We ask at which pressure the band gap of LiLaTi2O6 (I-42m) reaches 2.499 eV, within 0.004 eV, and answer with r2SCAN calculations in VASP 6.6.1. Before these calculations, we relax the crystal structures with PBE. Runs are available at 0, 1.5, 3 and 4.5 GPa and at no other setting.

A first calculation at 4.5 GPa gives 2.577 eV. With the first run at an end setting already too high, the search continues in the one direction left open. It tries 3 GPa and obtains 2.550 eV. From the last two runs, a linear estimate puts the target at about 0.2 GPa. The run at 0 GPa, the nearest available setting, returns 2.497 eV. With this the search reaches 2.499 eV within the tolerance and stops.

All runs described so far appear below, listed in the order of execution.

| pressure (GPa) | band gap (eV) |
|---|---|
| 4.5 | 2.577 |
| 3 | 2.550 |
| 0 | 2.497 |